I ran PBE in Quantum ESPRESSO to find the pressure at which Ir (fcc) reaches a mean nearest-neighbour distance of 2.7301 Å. The tolerance was 0.0006 Å. The runs are limited to 0, 1.5, 3 and 4.5 GPa.

At 0 GPa, the first result is 2.7377 Å. The current value is too high. The relevant fact here is that pressure usually brings the atoms closer together. Following it, the next setting is 3 GPa. That run gives 2.7300 Å. That result meets the target within the tolerance. No further runs are needed.